The band gap of Ge (diamond) as a function of thickness of a hydrogen-capped film with (111) faces

For Ge (diamond), the thickness of a hydrogen-capped film with (111) faces is sought at which the band gap comes to 0.667 eV, with a tolerance of 0.020 eV. Each run uses PBEsol as implemented in Quantum ESPRESSO. The available runs are restricted to the settings 6.5, 9.8, 13.1 and 16.4 Å.

Starting at 16.4 Å, the calculation returns 0.244 eV.

Because the initial run was made at the extreme setting and its value was too low, the search could continue in one direction only. At 13.1 Å the value is 0.312 eV.

The last change went the right way but fell short, so the next run is made further on, at 9.8 Å. It gives 0.422 eV.

The direction of the last step was correct, but the target was not reached. Continuing to 6.5 Å gives 0.656 eV.

This lies within the tolerance, and the search is complete after four runs.